We look for a crystal with a density of 5.343 g/cm³ within 0.200 g/cm³ among 13 crystals that contain copper. Each candidate gets its own PBE calculation in GPAW. For each candidate, the mean atomic mass is already known:

| candidate | structure | mean atomic mass (u) |
|---|---|---|
| CuGe | P6/mmm | 68.09 |
| GaInCu2Se4 | Ama2 | 78.44 |
| LiIn4Cu | I422 | 88.29 |
| Cu2SeO | P-6m2 | 55.52 |
| Cu2Te | F-43m | 84.90 |
| Co2NiCu4Pt | P4mm | 78.23 |
| In3Cu5O4 | C2 | 60.52 |
| ZnCuO2 | Pmc2_1 | 40.23 |
| CaCu2O2 | I4_1/amd | 39.83 |
| GaCuAsCl | Cc | 60.91 |
| InCuSn | P3m1 | 99.03 |
| Ca2GaCuSe4 | I-42m | 66.16 |
| CdCu | CsCl type | 87.98 |

Earlier results for crystals that contain copper show that those with a higher mean atomic mass mostly have a higher density. We use this to guide the choice. The search begins with Ca2GaCuSe4 and obtains 3.810 g/cm³. We need a higher mean atomic mass and take GaInCu2Se4, with 78.44 u. It returns 5.378 g/cm³. The result satisfies the target 5.343 g/cm³, so the search ends here. It takes two runs.